The search covers 12 crystals of space group Imm2, with the aim of finding a density of 2.28 g/cm³ (tolerance 0.07 g/cm³). Candidates were calculated one after another with LDA in CP2K 2026.2. Each candidate is listed below with its mean atomic mass, which was available before the search.

| candidate | mean atomic mass (u) |
|---|---|
| ZrSiGeSnO8 | 37 |
| AlIn4AsP4 | 69 |
| Al2InAs3 | 66 |
| ZnCd2S3 | 64 |
| Mg7SeS6 | 32 |
| Ga3Sb2P | 81 |
| AlGa2SbP2 | 58 |
| ZnCd2Te3 | 112 |
| Si2Sn | 58 |
| ZnCd2Se3 | 88 |
| GaInBAs3 | 70 |
| GeBi2Te2Se2 | 129 |

Among crystals of space group Imm2, a higher mean atomic mass has mostly gone with a higher density in earlier results, and the selection was made accordingly. The search starts with GeBi2Te2Se2, which gives 7.15 g/cm³. Since the value exceeds the target, ZrSiGeSnO8 was taken next because of its lower mean atomic mass of 37 u. The result is 5.93 g/cm³. The value lies above the target. Mg7SeS6, whose mean atomic mass is lower at 32 u, was calculated next and gives 2.29 g/cm³. This crystal meets the criterion, and the search stops here.